A target mean nearest-neighbour distance among crystals that contain oxygen

The search covers 15 crystals that contain oxygen. The target is a mean nearest-neighbour distance of 2.1003 Å with a tolerance of 0.0200 Å, and each candidate is calculated singly with PBE in SIESTA.

The table below lists the candidates together with their mean atomic mass, which is already known.

| candidate | mean atomic mass (u) |
|---|---|
| TaNbRu2O8 (Immm) | 50.3 |
| NaLiTi4O6 (P-3m1) | 26.4 |
| NbPO4 (Cmmm) | 31.3 |
| LiInO2 (I4_1/amd) | 38.4 |
| MgSiO3 (C2/m) | 20.1 |
| Na2TaNbO6 (P4/m) | 41.6 |
| Zn4AsPH2O10 (P1) | 29.4 |
| Si2Sb2O (I4/mmm) | 63.1 |
| La2LuAl3O9 (Cmmm) | 45.2 |
| MoPbO3 (cubic perovskite) | 70.2 |
| Li2O (Pn-3m) | 10.0 |
| MgZn3O4 (Pm) | 35.6 |
| VInO4 (I4_1/amd) | 38.3 |
| ZnCu2SiO4 (P-3m1) | 35.6 |
| K2ZrMoO6 (P4/mmm) | 36.1 |

The choice among candidates rests on a trend seen earlier for crystals that contain oxygen. There, a larger mean nearest-neighbour distance mostly accompanies a higher mean atomic mass.

For the first candidate, VInO4, the mean nearest-neighbour distance is 1.8031 Å. The target lies above this value. The next crystal should have a higher mean atomic mass, and Si2Sb2O, at 63.1 u, is chosen. Its result is 2.0965 Å. With this result the sought crystal is found. The search is complete.